TaNb3Co8 (R3m): the biaxial strain in the (0001) plane that gives a chosen volume per atom

At which biaxial strain in the (0001) plane does the volume per atom of TaNb3Co8 (R3m) come to 12.995 Å³? The tolerance is 0.030 Å³. Runs are done with PBE in VASP 6.6.1. The choice is limited to -2, -1, 0, +1 and +2 %. Runs at other settings are not possible.

Starting point: 0 %. Result: 12.641 Å³. The value so far is too low. It is known that stretching a crystal usually gives it more volume. So the next setting is +1 %. It gives 12.809 Å³. A straight line through the last two runs reaches the target at about +2.1 %. The nearest available setting is +2 %. It gives 12.977 Å³. This is within the tolerance. The search ends here.

The runs described so far are collected in the table below, first to last.

```
strain (%),volume per atom (Å³)
0,12.641
1,12.809
2,12.977
```